Which of 10 crystals that contain cobalt has a density of 11.218 g/cm³, within 0.200 g/cm³? We answer this by calculating the density of one candidate after another with PBEsol in the unnamed code.

The table below gives the known mean atomic mass for every candidate.

```
candidate	structure	mean atomic mass (u)
NbCo2	cubic Laves	70.3
NbCo3	Cu3Au type	67.4
Li4ZnIn2Co	R3m	47.7
CoRuSi4	C2/m	45.4
Al5Co4Ru	P4/mmm	47.2
Mn4FeCo3	P4/mmm	56.5
Fe5Co	P-62m	56.4
Co3IrW2	R-3m	122.8
TaNbCo6	P-6m2	78.4
CoRu2Sn	P4/mmm	94.9
```

Earlier results for crystals that contain cobalt link a higher mean atomic mass to a higher density in most cases, and the candidates are chosen accordingly.

For Co3IrW2, the first candidate, the density comes out as 16.234 g/cm³.

Being above the target, the result calls for a lower mean atomic mass. The next candidate, TaNbCo6 at 78.4 u, gives 11.279 g/cm³.

The search is thus complete after two runs, with this crystal as the result.